Exercise: which of 11 crystals of space group P4/mmm has a mean nearest-neighbour distance of 2.1415 Å, within 0.0400 Å? The mean nearest-neighbour distance is calculated one candidate at a time with PBEsol in VASP 6.6.1.

The mean atomic mass is already known for each candidate:

```
candidate    mean atomic mass (u)
LaSn2Pb                    145.88
In2TeSe                    109.05
NaLaTiSnO6                  42.45
BaSrPb2O6                   73.53
NbSn2BiO6                   63.53
Sc2SeS                      50.24
RuSnPb2O6                   73.02
BaFe2SnO6                   46.37
Ta2PtW                     185.20
NbAlRh2                     81.43
Ti2Ta2NbRu5                105.59
```

For crystals of space group P4/mmm, earlier results indicate that the mean nearest-neighbour distance is mostly larger where the mean atomic mass is higher. The choice of candidates follows this trend.

The first run concerns Sc2SeS and gives 2.6408 Å. This result is too high. A crystal with a lower mean atomic mass is tried next. That is NaLaTiSnO6, with a mean atomic mass of 42.45 u. It gives 2.1154 Å. The search therefore ends with this crystal.